## Screening indium-doped crystals that contain silicon by change in volume per atom

We look for a crystal with a change in volume per atom of 4.686 %, give or take 0.100 %, among 11 indium-doped crystals that contain silicon. Each candidate is calculated in turn with PET-OMat-S in UPET. Earlier calculations provide the distance to the site's neighbours of every candidate, as summarized in the following table.

| candidate | crystal structure | defect | mean distance to neighbours (Å) |
|---|---|---|---|
| Si7Ge9 | P3m1 | In-doped, cell of 48 atoms | 2.5816 |
| Hf2SiGeO8 | I-4 | In-doped, cell of 24 atoms | 2.3016 |
| HfSi2SnO8 | I-4m2 | In-doped, cell of 36 atoms | 1.9871 |
| ZnCu2SiS4 | Pmn2_1 | In-doped, cell of 32 atoms | 2.5465 |
| CoSi2 | fluorite | In-doped, cell of 24 atoms | 2.4728 |
| Si4GeC3 | P-43m | In-doped, cell of 32 atoms | 2.3130 |
| TiNb2MoSi8 | C222 | In-doped, cell of 24 atoms | 2.9102 |
| Si2Ge13Sn | P3m1 | In-doped, cell of 48 atoms | 2.6978 |
| SiGe7 | P3m1 | In-doped, cell of 32 atoms | 2.5985 |
| HfSiN2O | P2_1 | In-doped, cell of 30 atoms | 2.0896 |
| Ni2SiGe | P2_1/m | In-doped, cell of 32 atoms | 2.5596 |

In indium-doped crystals that contain silicon, as earlier results show, the change in volume per atom mostly decreases as the distance to the site's neighbours becomes larger. This served as our guide in the search. First we calculate In-doped Ni2SiGe and obtain 2.309 %. To bring the value up, we take In-doped HfSiN2O, which has a smaller distance to the site's neighbours (2.0896 Å). This gives 4.748 %. This crystal therefore meets the requirement, which completes the search after two runs.